The aim is to find the share of Ru replaced by Ag that brings the lattice parameter a of TiAlRu2 (P4/mmm) to 3.042 Å, to within 0.002 Å. Each run is a calculation with PBEsol in the unnamed code. Calculations are available only at 0, 6.25, 12.5 and 25 %.

A first run at 6.25 % yields 3.027 Å. As the value falls short of the target and the direction is not yet known, the next run is at 12.5 %. It gives 3.041 Å. The target is reached within the tolerance, and the search finishes here.